Searching among crystals that contain samarium for a crystal with a chosen longitudinal speed of sound

Which of 9 crystals that contain samarium has a longitudinal speed of sound of 3.339 km/s, to within 0.100 km/s? The longitudinal speed of sound is calculated for one candidate after another with PET-OMat-S in UPET.

For all candidates the mean atomic mass is known in advance, as the table shows.

```
candidate	structure	mean atomic mass (u)
NaSmNi4Si2	P-6m2	58
SmCoPF	P4/nmm	65
SmBiTe	P4/nmm	162
LaSm	R-3m	145
SmAgO3	cubic perovskite	61
Sm2TeS2	P-3m1	98
SmInRh2Bi	I4mm	136
SmTi2AlN	P4/mmm	57
SmTe	NiAs type	139
```

For crystals that contain samarium, earlier results indicate that longitudinal speed of sound mostly falls where mean atomic mass is higher. The search uses this to pick candidates.

A first calculation on LaSm yields 2.576 km/s. Too low. Next is SmInRh2Bi, whose mean atomic mass of 136 u is lower, with a result of 2.980 km/s. Since the result is too low, Sm2TeS2 is chosen next for its lower mean atomic mass of 98 u, and it gives 3.891 km/s. Closest so far is SmInRh2Bi, at 2.980 km/s. Based on the results and the search rule, the wanted mean atomic mass lies between 98 u and 136 u, but none of the candidates still untried falls there. The search is therefore closed without a match.